Using PET-MAD-S 1.6 in UPET 0.3.1, we will search for the share of O replaced by S at which the lattice parameter c of MgAl2O4 (Cmcm) comes to 9.369 Å, allowing a deviation of 0.006 Å. In this tutorial, the only settings we can run are 0, 2.5, 4.17 and 6.25 %.

Starting at 0 %, the result is 9.356 Å. The first run already used a setting at the end of the range, and its value came out too low. That leaves only the settings on one side of it, so the next run uses 2.5 %. It gives 9.386 Å. Since 0 % and 2.5 % are neighbouring settings and their results lie on opposite sides of 9.369 Å, there is nothing in between to try, and neither result is within the tolerance. The best we can report is 0 %, with 9.356 Å. Linear interpolation between the two gives about 1.1 % as the point where the target would be reached.